Find, with r2SCAN in GPAW, the strain along [001] under uniaxial stress that gives B2PN (P-4m2) a minimum direct gap of 0.804 eV within 0.007 eV. The available settings are 0, +1.5, +3 and +4.5 %, and no others.

The run at 0 % comes out at 0.688 eV. Since the first run, at an end setting, already gave a value that is too low, only one side is left. Next: +3 %, giving 0.782 eV. Right direction, not far enough, so +4.5 % is next: 0.819 eV. Between neighbouring settings +3 % and +4.5 % the result passes 0.804 eV without coming within the tolerance. Best: +4.5 %, 0.819 eV. Interpolated estimate: about +3.9 %.